The aim is to find the strain along [001] under uniaxial stress at which the volume per atom of ZnS (zinc blende) reaches 19.09 Å³, within 0.01 Å³. Calculations with PBEsol in VASP answer this. Only the settings -3, -1.5, 0, +1.5 and +3 % were available for the runs.

The first run, at 0 %, gives 19.24 Å³. The result so far is too high. It is known that stretching a crystal usually gives it more volume. The next run therefore uses -1.5 %. It gives 19.16 Å³. Fitting a straight line to the last two runs points to about -2.8 %. We take -3 % as the nearest option. The result is 19.09 Å³. This value meets the target of 19.09 Å³ within the tolerance. The search is complete.